Which of 11 crystals of four elements has a maximum zone-centre phonon frequency without LO shift of 368.07 cm⁻¹ within 20.00 cm⁻¹? Maximum zone-centre phonon frequency without LO shift is calculated one candidate at a time with PET-OMat-S in UPET 0.3.1. The bulk modulus of the candidates, from earlier calculations:

| candidate | structure | bulk modulus (GPa) |
|---|---|---|
| CoNiAu2Sn4 | P2/m | 93 |
| YCoAgB2 | I-4m2 | 151 |
| GdAgHgPt | F-43m | 81 |
| ZnBeTeS | Cm | 60 |
| ZrPt7Si5Ge3 | Pm | 142 |
| BeAl2SiAs4 | I-42m | 70 |
| Na2CdSnSe4 | C2/m | 35 |
| GaSb2AsP2 | Cm | 19 |
| AlWCN | P3m1 | 208 |
| Co2Pt2Si3Ge | Pm | 171 |
| GaIn2AsN2 | P3m1 | 87 |

The search is guided by earlier results for crystals of four elements: where the bulk modulus is higher, the maximum zone-centre phonon frequency without LO shift is mostly higher as well.

Starting with ZnBeTeS: maximum zone-centre phonon frequency without LO shift 519.75 cm⁻¹.

The result is too high, which points to a lower bulk modulus. The next candidate is therefore GaSb2AsP2, with a bulk modulus of 19 GPa, and it gives 351.32 cm⁻¹.

This crystal is the one looked for, and the search ends here.